Using LDA in CP2K 2026.2, we looked for the pressure at which the mean nearest-neighbour distance of Ge2Sn2TeSe3 (P4/mmm) equals 2.8882 Å to within 0.0010 Å. Runs are only possible at the following settings: 0, 0.5, 1 and 2 GPa.

The first run, at 0 GPa, gives 2.9034 Å. Our current value is too high. Physics points the way here: pressure usually brings the atoms closer together. Following that, we moved to 0.5 GPa and obtained 2.8956 Å.

A linear estimate based on the last two runs suggests about 0.97 GPa, so the next run is at 1 GPa, which comes out at 2.8881 Å. This meets the tolerance, and the search is finished.

Here is the full list of runs from this page, kept in the order we ran them.

```
pressure (GPa),mean nearest-neighbour distance (Å)
0,2.9034
0.5,2.8956
1,2.8881
```